**Finding a target formation energy among crystals that contain germanium**

The question here is which of 10 crystals that contain germanium reaches a formation energy of -1.5620 eV/atom, within 0.0600 eV/atom. Candidates are calculated one after the other with SevenNet-l3i5, using SevenNet. The table below lists the volume per atom of each candidate, taken from earlier calculations.

```
candidate          volume per atom (Å³)
Si3GeO8 (P2/m)                     8.40
Pt4SiGe (Pmc2_1)                  15.52
CoNi3Ge8 (P4/mmm)                 15.22
IrRuSiGe (P4mm)                   13.93
Cu2GeSe3 (Cc)                     22.26
Ge3SnO8 (C2/m)                    10.42
CoPdSi2Ge2 (R-3m)                 15.41
CdGeAs2 (I-42d)                   26.38
IrGe (C2/m)                       16.21
SiGe (C2/m)                       21.96
```

Within crystals that contain germanium, previous results show a link between the two properties: a larger volume per atom mostly means a higher formation energy. The next candidate is chosen with this in mind. CoNi3Ge8 is calculated first, with a result of -0.1991 eV/atom. The last result is too high, so a crystal with a smaller volume per atom is next: Ge3SnO8, whose volume per atom is 10.42 Å³. It gives -1.5845 eV/atom. This is the crystal that was looked for, found after two runs.